**Matching a set band gap: survey of crystals of space group I-4**

The task is to find which of 15 crystals of space group I-4 has a band gap of 0.500 eV, to within 0.080 eV. The band gap is calculated for one candidate at a time with WC in FLEUR. Structural relaxation was carried out separately, with PBEsol, prior to these calculations.

Each candidate's mean atomic mass is known in advance, as shown here.

```
candidate   mean atomic mass (u)
Al2HgS4                       55
TiSnS4                        49
AlCdSbS4                      56
ZnCdGe2P4                     56
BaSrHfTiO6                    55
AlInAg2Te4                   108
HfTiS4                        59
Ga2HgS4                       67
AlGa4As5                      68
ZnInCdCuS4                    61
Ga2HgSe4                      94
ZrHf2TiO8                     52
MgCd2HgTe4                   120
Al5As4P                       47
AlGaHgS4                      61
```

For crystals of space group I-4, previous results indicate that the band gap is mostly smaller where the mean atomic mass is higher. The choice of the next candidate follows this trend.

The first calculation, for AlGaHgS4, yields 1.756 eV. Being too high, this points towards a higher mean atomic mass. The candidate Ga2HgSe4, with a mean atomic mass of 94 u, gives 0.890 eV. The straight line through the two latest results meets the target at a mean atomic mass of about 109 u. Among the remaining crystals AlInAg2Te4, with 108 u, is closest, and its result is 0.544 eV. This crystal fits the target, and the search stops here.